We look for the share of Te replaced by S at which SrTe (rock salt) has a lattice parameter a of 6.475 Å. A result within 0.030 Å of this counts as a match. All runs use PBEsol in VASP. To answer this, we work with a short list of settings: 0, 25, 50, 75 and 100 %. No other settings can be used for the runs.

To start, we run the calculation at 0 %. It gives 6.614 Å.

A value that is too high at an extreme setting narrows the search a good deal: only the settings on one side are left. Following this, we move on to 50 %. The calculation gives 6.333 Å.

The last two runs define a straight line, and that line reaches the target near 25 %. The closest setting on offer is 25 %. It gives 6.481 Å.

That result lies within the tolerance, and we can stop here. The search took three runs.